The mean nearest-neighbour distance of crystals that contain magnesium and the search for a target value

Among 11 crystals that contain magnesium, one with a mean nearest-neighbour distance of 2.51 Å (tolerance 0.03 Å) is sought. Each candidate is calculated in turn with MACE-MPA-0 in MACE.

The mean atomic mass, already known, is listed for each candidate:

```
candidate       structure  mean atomic mass (u)
MgZnO2                R3m                 30.42
Mg5ZnSe6             Cmmm                 55.06
Mg3SeS2              P3m1                 36.00
Mg3Zn3Al3GaO12         Cm                 27.81
MgCd4O5              R-3m                 55.39
MgCdHgSe3            P3m1                 95.70
MgCu2SiS4           P-3m1                 38.47
SrMgO2               Pnma                 35.98
MgZn4CdSe6             C2                 72.67
Mg2Cd2HgSe5          P3m1                 86.89
SrCaMg4            P6_3mc                 37.49
```

Among crystals that contain magnesium, a higher mean atomic mass has mostly gone with a larger mean nearest-neighbour distance in earlier results, and the choice follows this. Start with SrMgO2: 2.15 Å. Too low. Next is MgCd4O5, whose mean atomic mass is higher (55.39 u). Result: 2.32 Å. By a straight line through the last two results, the target lies at a mean atomic mass of about 77.08 u, so MgZn4CdSe6 (72.67 u) is next: 2.51 Å. So this crystal is the one sought.